# Determination of the biaxial strain in the (001) plane required for a target volume per atom in KTaO3 (cubic perovskite)

The aim was to identify the biaxial strain in the (001) plane at which KTaO3 (cubic perovskite) has a volume per atom of 12.4 Å³, within 0.1 Å³. To this end, PET-OMAD-S calculations were carried out with UPET. Runs can be performed only at the settings -3.6, -2.4, -1.2 and 0 %, and no intermediate values are accessible.

At 0 %, a value of 12.7 Å³ was obtained.

The value obtained so far was too high. Since stretching a crystal usually gives it more volume, the search moved to -2.4 %, which gave 12.2 Å³.

The target is reached at about -1.4 % according to a straight line through the last two results. At -1.2 %, the closest available setting, 12.4 Å³ was found.

The target of 12.4 Å³ is thus met within the tolerance, and the search was concluded after three runs.

For reference, the runs discussed above are tabulated below in the order in which they were made.

| strain (%) | volume per atom (Å³) |
|---|---|
| 0 | 12.7 |
| -2.4 | 12.2 |
| -1.2 | 12.4 |